This search aimed to find the pressure that brings the maximum zone-centre phonon frequency without LO shift of InN (wurtzite) to 586.0 cm⁻¹, within 1.0 cm⁻¹. All runs used PBEsol in the unnamed plane-wave code. Only the settings 0, 1.5, 3 and 4.5 GPa were available for the runs.

A first run was made at 1.5 GPa and gave 569.8 cm⁻¹.
Too low. With only one point the direction was unclear, so we ran a second calculation at 4.5 GPa, which gave 585.8 cm⁻¹.
It lay within the tolerance, and the search stopped there.